Which of these 15 films with (11-20) faces has a surface energy of 0.704 J/m², within 0.040 J/m²? We find out by calculating one candidate after another with r2SCAN in VASP 6.6.1. Earlier calculations give the mean nearest-neighbour distance for each candidate, as follows.

| candidate | crystal structure | film | mean nearest-neighbour distance (Å) |
|---|---|---|---|
| AlTlAsP(11-20) | P3m1 | 8.2 Å | 2.439 |
| KBiS2(11-20) | R-3m | 4.2 Å | 2.677 |
| PdAs2O6(11-20) | P-31m | 9.8 Å | 1.821 |
| AlCu(11-20) | WC type | 6.9 Å | 2.480 |
| CdZnS2(11-20) | P3m1 | 3.9 Å | 2.306 |
| MgZnO2(11-20) | P-6m2 | 7.0 Å | 1.961 |
| KMgNiIO6(11-20) | P312 | 5.2 Å | 1.956 |
| Hg2TeSe(11-20) | R3m | 6.9 Å | 2.680 |
| Al2SbAs(11-20) | R3m | 6.3 Å | 2.497 |
| InAgSn(11-20) | P3m1 | 3.5 Å | 2.733 |
| Ba2PCl(11-20) | R-3m | 4.6 Å | 2.982 |
| InAlSb2(11-20) | P3m1 | 6.7 Å | 2.706 |
| La2ZnNiO6(11-20) | R-3 | 5.5 Å | 1.959 |
| HgCdTe2(11-20) | P3m1 | 11.5 Å | 2.798 |
| ZrTiN2(11-20) | R-3m | 7.8 Å | 2.068 |

The choice is guided by earlier results for films with (11-20) faces, in which a larger mean nearest-neighbour distance mostly meant a lower surface energy. We start with Ba2PCl(11-20), which gives 0.530 J/m². Too low, so we go to a smaller mean nearest-neighbour distance: HgCdTe2(11-20) (2.798 Å), which gives 0.176 J/m². HgCdTe2(11-20) moves us away from the target instead of toward it. The mean nearest-neighbour distance alone does not settle it. We go on searching. Since that is too low, we pick a crystal with a smaller mean nearest-neighbour distance, namely Al2SbAs(11-20) at 2.497 Å. It gives 0.726 J/m². This crystal meets the condition, and the search ends here.